### Selecting from crystals that contain tellurium by effective electron mass

Which of 8 crystals that contain tellurium has an effective electron mass of 0.09 mₑ, within 0.01 mₑ? The effective electron mass is calculated for one candidate at a time with revTPSS in VASP.

As a starting point, the table below gives the band gap of each candidate, taken from earlier calculations.

\begin{tabular}{lrr}
\hline
candidate & structure & band gap (eV) \\
\hline
Li2TiTeO6 & R3 & 2.5 \\
Sr2ZnTeO6 & Fm-3m & 1.4 \\
CdTe & zinc blende & 0.9 \\
Zn3TeSeS & Imm2 & 1.3 \\
Cd3TeSeS & Imm2 & 0.7 \\
SrCaTeS & R3m & 1.6 \\
MgPbTeSe & P3m1 & 1.1 \\
ZnCdTe2 & P-4m2 & 1.1 \\
\hline
\end{tabular}

Earlier results for crystals that contain tellurium show that those with a larger band gap mostly have a larger effective electron mass. This tendency guides the choice among the candidates.

For Zn3TeSeS, the first candidate, the effective electron mass comes out as 0.13 mₑ. Because this is too high, the search moves to ZnCdTe2, a crystal with a smaller band gap of 1.1 eV. Its result is 0.09 mₑ. No further crystals need to be examined, since this one meets the target within the tolerance.